The mean nearest-neighbour distance of crystals that contain sulfur and a search for a target value

The task is to find which of 11 crystals that contain sulfur comes to a mean nearest-neighbour distance of 2.40 Å, allowing 0.01 Å. The candidates are calculated with CHGNet 0.3.0+D3(BJ) in the chgnet package, one at a time.

The mean atomic mass of each candidate is already known and is listed in the table below.

```
candidate         mean atomic mass (u)
CdHgS2 (P-4m2)                   94.28
WMoSe3S (P3m1)                   91.46
In2SeS (P-3m1)                   85.17
MoS2 (P6_3/mmc)                  53.36
ZrHfTeSeS2 (Pm)                  90.07
GaInS2 (P-3m1)                   62.17
TiS3 (P2_1/m)                    36.01
CdS (wurtzite)                   72.23
W3MoSe6S2 (P3m1)                 98.78
W3MoS8 (Pmm2)                    75.33
MoSeS (P-6m2)                    68.99
```

For crystals that contain sulfur, previous calculations suggest that a higher mean atomic mass usually goes together with a larger mean nearest-neighbour distance. The search made use of this trend.

1. The search starts with W3MoSe6S2, which gives 2.50 Å.
2. The value is too high. The next choice is therefore W3MoS8, which has a lower mean atomic mass of 75.33 u, and its result is 2.41 Å.

The result is within the tolerance, which means this crystal is the answer, found after two runs.